Target: a band gap of 3.692 eV (tolerance 0.080 eV) among 10 crystals of space group Cc. I run PBE in GPAW on one candidate after another. For all candidates the mean atomic mass is known beforehand, as listed here:

```
candidate,mean atomic mass (u)
TiSi2N4,22.87
YInTe3,117.31
Al3AsP2,36.30
HfSi2N4,41.53
ZrSi2N4,29.06
Cs5KZnSe4,98.63
FeNi3B3,37.76
W2CO,98.92
GaCuSeS,61.08
ScAl3N4,22.74
```

For crystals of space group Cc, earlier results suggest that the band gap is mostly smaller where the mean atomic mass is higher. I pick candidates on that basis.

I begin with Al3AsP2 and get 1.545 eV. The result is too low. Next is ScAl3N4, with a mean atomic mass of 22.74 u, which is lower. It gives 3.639 eV. It matches 3.692 eV within the tolerance, so this is the crystal I wanted.